This workflow searches 14 crystals of space group P2_1/c for one whose band gap equals 1.141 eV to within 0.100 eV, calculating candidates one after another with r2SCAN+rVV10 in the unnamed code. The following table lists the known mean atomic mass of each candidate.

| candidate | mean atomic mass (u) |
|---|---|
| RuAsS | 69.4 |
| ZrO2 | 41.1 |
| TiO2 | 26.6 |
| MgH6C2 | 6.0 |
| Sb2O5 | 46.2 |
| ZnH6C2 | 10.6 |
| CrF2 | 30.0 |
| Ge2SeS | 64.1 |
| PdSeS | 72.5 |
| ZnGe2H6 | 24.1 |
| HC2 | 8.3 |
| ScAl2InO6 | 31.0 |
| HCCl2 | 21.0 |
| BaSnS2 | 80.0 |

Earlier results for crystals of space group P2_1/c indicate that a higher mean atomic mass mostly goes with a smaller band gap, and the workflow uses this to choose among the candidates.

For CrF2, the first crystal calculated, the band gap is 1.390 eV.

This is too high, so the next candidate should have a higher mean atomic mass. The choice is ScAl2InO6, whose mean atomic mass is 31.0 u, and it gives 2.831 eV.

Here the rule of thumb fails: ScAl2InO6 moves the result away from the target, showing that the mean atomic mass alone does not determine it. The workflow continues with another candidate. With the last result too high, Ge2SeS is chosen next for its higher mean atomic mass of 64.1 u. Its calculation gives 1.128 eV.

This crystal satisfies the target within the tolerance, which ends the search after three runs.